# Search among crystals of two elements for a specified density

Target: a density of 9.32 g/cm³, within 0.40 g/cm³, among 15 crystals of two elements. Each candidate is calculated in turn with PET-OMAD-S in UPET. Listed below is the mean atomic mass of each candidate, known in advance.

| candidate | mean atomic mass (u) |
|---|---|
| YNi2 (cubic Laves) | 69 |
| Si15Ge (Amm2) | 31 |
| AlAg8 (I4/mmm) | 99 |
| SrH2 (fluorite) | 30 |
| OsSe2 (Pa-3) | 116 |
| Ca3Li (Cu3Au type) | 32 |
| Nb3Rh (Pm-3n) | 95 |
| Ga3Pt2 (P-3m1) | 120 |
| TaAl (P-3m1) | 104 |
| TaAu (P4/mmm) | 189 |
| TiGe3 (I4/mmm) | 66 |
| AgSn (NiAs type) | 113 |
| Ta4N5 (I4/m) | 88 |
| AlP (wurtzite) | 29 |
| LiAu (NiAs type) | 102 |

Among crystals of two elements, a higher mean atomic mass has mostly gone with a higher density in earlier results, and the search uses this as a guide.

The first candidate is TaAl, and its density comes out as 10.20 g/cm³.

Next, Nb3Rh, picked for its lower mean atomic mass of 95 u because the last value was too high. It returns 9.50 g/cm³.

The crystal meets the requirement, so no further candidates are checked. Total: two runs.